Finding the strain along [0001] under uniaxial stress at which Nb4SiC3 (P6_3/mmc) reaches a target volume per atom

To find the strain along [0001] under uniaxial stress that gives Nb4SiC3 (P6_3/mmc) a volume per atom of 12.284 Å³ (within 0.006 Å³), I ran a series of PBEsol calculations in GPAW. Runs can be set up at -3, -2, -1 and 0 %, but not at any setting other than these.

The first run, at −3 %, gives 12.161 Å³.
The value so far is too low. Since stretching a crystal usually gives it more volume, the next setting to try is −1 %, which gives 12.248 Å³.
A linear estimate based on the last two runs suggests −0.2 %. The closest setting is 0 %, and the calculation there gives 12.284 Å³.
That falls within the tolerance around the target, which ends the search.